**Strain along [001] under uniaxial stress as a control parameter for the mean nearest-neighbour distance of KLaSn2O6 (P4/mmm)**

The target is a mean nearest-neighbour distance of 2.194 Å for KLaSn2O6 (P4/mmm), within 0.002 Å. The corresponding strain along [001] under uniaxial stress is located by a sequence of SevenNet-l3i5+D3(BJ) calculations in SevenNet 0.13.0. The set of settings at which runs are possible is limited to -3, -1.5, 0, +1.5 and +3 %.

The initial run is made at +1.5 % and yields 2.203 Å.

The current value is too high. It is known that stretching a crystal usually moves its atoms apart. The search therefore moves to 0 %, which yields 2.194 Å. With this result inside the tolerance, the search ends.